Runs with PET-OMat-S in UPET 0.3.1 determine at which pressure the density of Ta (bcc) equals 16.588 g/cm³, within 0.020 g/cm³. Our setup supports runs at 0, 1.5, 3 and 4.5 GPa only.

The search begins at 0 GPa, with a result of 16.465 g/cm³.
Because pressure raises the density, a result that is too low points to 3 GPa as the next setting. That run gives 16.725 g/cm³.
A straight line through the two latest results meets the target near 1.4 GPa, so the next run uses 1.5 GPa and returns 16.596 g/cm³.
This value falls within the tolerance, and the search concludes.